Searching crystals of space group R3m for a target formation energy

The aim was to find, among 10 crystals of space group R3m, a crystal whose formation energy equals -2.7701 eV/atom to within 0.1000 eV/atom. Each candidate was calculated in turn using MACE-MPA-0+D3(BJ) in MACE 0.3.16.

Below, the candidates are listed together with their previously known mean atomic mass.

```
candidate     mean atomic mass (u)
GaIn3Se2S2                    79.5
Al2AsP                        40.0
MgZn2CdO4                     41.4
ZrTiPb2O6                     64.9
Zn2AlGaIn2O8                  41.8
CuSiBiS                       83.2
Zr2SiGeO8                     34.3
GePbAsP                       96.4
MgAlGa3CdO8                   35.8
VCu3Se3S                      63.8
```

Earlier data for crystals of space group R3m suggest that the mean atomic mass and the formation energy vary together: where the mean atomic mass is higher, the formation energy is mostly higher as well. The choice of candidates followed this pattern. The first candidate, VCu3Se3S, gave a formation energy of -0.4586 eV/atom. The result lies above the target. The next candidate, Zr2SiGeO8, has a lower mean atomic mass (34.3 u) and gave -2.7284 eV/atom. The search therefore converged on Zr2SiGeO8, which gave -2.7284 eV/atom, after two runs.